Among 11 films with (11-20) faces, we seek one with a surface energy of 1.969 J/m² (within 0.070 J/m²). Candidates are calculated singly, with PBE in Quantum ESPRESSO, until one meets this.

Each candidate's mean nearest-neighbour distance, known from earlier work of this kind, is given in the table that follows.

```
candidate          crystal structure   film  mean nearest-neighbour distance (Å)
WSiC2(11-20)                     R3m  6.2 Å                                1.884
KYF4(11-20)                     R-3m  8.1 Å                                2.263
MgZnO2(11-20)                    R3m  4.9 Å                                1.904
MgZnCdO3(11-20)                 P3m1  6.7 Å                                1.964
WMoN2(11-20)                P6_3/mmc  7.2 Å                                2.108
MgZn4Se4S(11-20)                 R3m  6.1 Å                                2.405
LaGaO3(11-20)                   R-3c  5.6 Å                                2.022
Au2Ge2Te5(11-20)               P-3m1  8.4 Å                                2.748
Pb3Se2S(11-20)                 P-3m1  8.7 Å                                2.819
Ga4InAs2P3(11-20)                R3m  6.0 Å                                2.417
In3AsPN(11-20)                  P3m1  6.1 Å                                2.366
```

For films with (11-20) faces, previous results indicate that the surface energy is mostly lower where the mean nearest-neighbour distance is larger. The search makes use of this when choosing the next crystal.

For the first candidate, In3AsPN(11-20), the surface energy comes out at 0.450 J/m². As the result lies below the target, the next choice is MgZnO2(11-20), with a smaller mean nearest-neighbour distance of 1.904 Å. It gives 1.110 J/m². Since the value falls short of the target, the next candidate should have a smaller mean nearest-neighbour distance. This is WSiC2(11-20), at 1.884 Å, which yields 1.934 J/m². The result fits the target, so this is the crystal in question. In all, three runs were made.